### Tuning the minimum direct gap of ZnSe (zinc blende) by thickness of a film with (110) faces

At which thickness of a film with (110) faces does the minimum direct gap of ZnSe (zinc blende) come to 2.25 eV? The answer is found by calculations with r2SCAN in VASP 6.6.1. A deviation of up to 0.01 eV is accepted. Runs are possible only at the following settings: 6, 8, 10 and 11.9 Å.

Run one uses 8 Å. It yields 2.43 eV. This value is too high. A single run does not show which direction lowers it. A second run is therefore made at 10 Å. It gives 2.32 eV. The value approached the target but did not reach it. The setting is moved further, to 11.9 Å. There the value is 2.25 eV. This value lies within the tolerance. The search is complete after three runs.